**Finding a crystal with a chosen band gap among crystals of space group C2/c that contain nitrogen**

Among 13 crystals of space group C2/c that contain nitrogen, I looked for one with a band gap of 1.659 eV, within 0.100 eV. I calculated the band gap with r2SCAN in VASP 6.6.1, one candidate at a time. For reference, this table shows the volume per atom of each candidate from earlier calculations.

| candidate | volume per atom (Å³) |
|---|---|
| Hf4CN3 | 11.73 |
| HfNb3N4 | 10.85 |
| YSc2N3 | 12.57 |
| ZrTi2N3 | 10.45 |
| Sc2Al2InN5 | 10.51 |
| Zn3Al2N4 | 13.82 |
| Y3InN4 | 14.19 |
| YIn2N3 | 13.36 |
| Ta3NbN4 | 10.65 |
| Sc3GaN4 | 11.01 |
| SrSe2C2N2 | 20.88 |
| Mg3Al2N4 | 10.74 |
| VWN2 | 9.38 |

Among crystals of space group C2/c that contain nitrogen, the earlier calculations mostly pair a larger volume per atom with a larger band gap. I applied this rule only to crystals of space group C2/c that contain nitrogen when choosing the next candidate.

I calculated YIn2N3 first. The result was 1.333 eV. The value lies below the target, so I went on to Y3InN4, whose volume per atom is larger (14.19 Å³). It gave 1.607 eV. That matches the target of 1.659 eV within the tolerance, which makes this crystal the one sought. The search took two runs.